**Selecting from crystals that contain tantalum by density of states near the Fermi level**

Question: which of 13 crystals that contain tantalum has a density of states near the Fermi level of 0.80 states/eV per atom, within 0.02 states/eV per atom? The density of states near the Fermi level is calculated one candidate at a time with PBEsol in VASP 6.6.1.

The table lists the mean nearest-neighbour distance of each candidate, taken from earlier calculations.

| candidate | structure | mean nearest-neighbour distance (Å) |
|---|---|---|
| HfTa3NbC5 | I4mm | 2.22 |
| TaN | P-62m | 2.08 |
| TaW7 | P-4m2 | 2.60 |
| TaMoCN | R-3m | 2.15 |
| Ta2NbCN2 | P-6m2 | 2.22 |
| TaGe | NiAs type | 2.70 |
| Ta4Nb2N3 | Cm | 2.14 |
| TaSi4C5 | Imm2 | 1.90 |
| Ta3NbSi4 | Pmm2 | 2.65 |
| HfTiTaNbN4 | P2/m | 2.17 |
| Ta2V2CrN5 | P3m1 | 2.09 |
| Zr2TaGe2C | P3m1 | 2.36 |
| TiTaW2 | F-43m | 2.75 |

The choice of candidates follows a trend seen earlier for crystals that contain tantalum. Those with a larger mean nearest-neighbour distance mostly have a higher density of states near the Fermi level. Starting with TaW7: 0.43 states/eV per atom. Too low, so a crystal with a larger mean nearest-neighbour distance is next: TiTaW2 (mean nearest-neighbour distance 2.75 Å). It gives 1.09 states/eV per atom. Linear estimate: target near mean nearest-neighbour distance 2.68 Å. TaGe, at 2.70 Å, is closest among those left and gives 0.49 states/eV per atom. The search ended without a match. Based on the results so far and the search rule, the wanted crystal should have a mean nearest-neighbour distance between 2.70 Å and 2.75 Å, but none of the untried candidates falls in that range. The closest result was that of TiTaW2, at 1.09 states/eV per atom.